The biaxial strain in the (110) plane at which the maximum zone-centre phonon frequency without LO shift of GaAlP2 (P-4m2) equals 434.39 cm⁻¹ within 1.00 cm⁻¹ is sought. Calculations are carried out with PBEsol in VASP. No setting other than -1.2, 0, +1.2 and +2.4 % can be used in a run.

Starting at -1.2 %, the first result is 443.40 cm⁻¹. The first run was made at the extreme setting of the range, and the value obtained there was too high. Only settings on one side remain, so +1.2 % is run next. It gives 426.23 cm⁻¹. From a linear estimate based on the last two results, the target is expected near +0.1 %. The closest setting that can be used is 0 %, where 433.82 cm⁻¹ is obtained. The target is thereby met within the tolerance, so no further runs are made.

A complete record of the runs is given in the following table, ordered as they were performed.

| strain (%) | max. phonon at Γ, no LO shift (cm⁻¹) |
|---|---|
| -1.2 | 443.40 |
| 1.2 | 426.23 |
| 0 | 433.82 |